Which of 9 crystals of space group P6_3/mmc has a volume per atom of 18.3 Å³, within 0.1 Å³? We calculate the volume per atom for one candidate at a time. Each run uses SevenNet-0 in SevenNet 0.13.0.

The mean atomic mass is already known for each candidate. The table lists it.

\begin{tabular}{lr}
\hline
candidate & mean atomic mass (u) \\
\hline
YOs2 & 156.46 \\
Zr3Al3C5 & 37.70 \\
TaPd3 & 125.05 \\
Hf3C2 & 111.90 \\
TaIr3 & 189.40 \\
CrSi & 40.04 \\
LiCuS & 34.18 \\
InAu2 & 169.59 \\
MnCoSn & 77.53 \\
\hline
\end{tabular}

Earlier results for crystals of space group P6_3/mmc show a trend. Those with a higher mean atomic mass mostly have a larger volume per atom. We use this to choose the next candidate.

We start with MnCoSn. The result is 14.7 Å³.

The result is below the target. The next candidate should have a higher mean atomic mass. We take InAu2, whose mean atomic mass is 169.59 u. It gives 19.7 Å³.

A linear estimate from the last two results points to a mean atomic mass near 143.81 u. The closest remaining candidate is YOs2 (156.46 u). The result is 18.2 Å³.

The tolerance is met. We have found the crystal we were looking for.